The question addressed here was at which share of Te replaced by S the volume per atom of CdTe (zinc blende) would equal 35.913 Å³ to within 0.500 Å³. It was answered with PBE calculations in VASP 6.6.1. The grid of settings comprised 0, 25, 50, 75 and 100 % only.

The search began at 25 %, where the value was 33.483 Å³. As the first result lay below the target and its dependence on the setting was not yet known, the next run was made at 75 %. This gave 28.429 Å³.

According to a linear estimate based on the last two runs, the target lay at about 1 %. The next run was therefore made at 0 %, giving 36.251 Å³. With this result inside the tolerance, the search ended.

The table below lists the complete set of runs, ordered as they were carried out.

| share replaced (%) | volume per atom (Å³) |
|---|---|
| 25 | 33.483 |
| 75 | 28.429 |
| 0 | 36.251 |